Crystals that contain carbon: selection by Young's modulus

Calculations with PET-OMAD-S in UPET are made for one candidate after another, to find which of 9 crystals that contain carbon has a Young's modulus of 391.06 GPa within 4.00 GPa.

For each candidate, previous calculations provide the formation energy, as shown below.

| candidate | formation energy (eV/atom) |
|---|---|
| TiRuMo2CN (Imm2) | −0.367 |
| ZrSiCN (P4/mmm) | −0.463 |
| ZrTa2C3 (Immm) | −0.822 |
| HfWMoC3 (P3m1) | −0.283 |
| CsKPtC2 (P2/m) | −0.023 |
| Si3Sn2C5 (R3m) | 0.300 |
| HfTiC2 (I4_1/amd) | −0.917 |
| Zr5CN4 (R-3m) | −1.791 |
| NbVC2 (Fd-3m) | −0.532 |

Among crystals that contain carbon, a higher formation energy has in earlier results mostly gone with a lower Young's modulus. The search makes use of this. Starting with HfWMoC3, the result is 370.99 GPa. This is too low, so a crystal with a lower formation energy is taken next: TiRuMo2CN, whose formation energy is −0.367 eV/atom. It gives 290.60 GPa. The result for TiRuMo2CN does not follow the rule of thumb and lies further from the target. Factors other than the formation energy must matter, so the search is continued. Since the result is too low, HfTiC2 is chosen next for its lower formation energy of −0.917 eV/atom. The result is 392.14 GPa. This lies within the tolerance of the target, and the crystal is the one looked for. The search ends after three runs.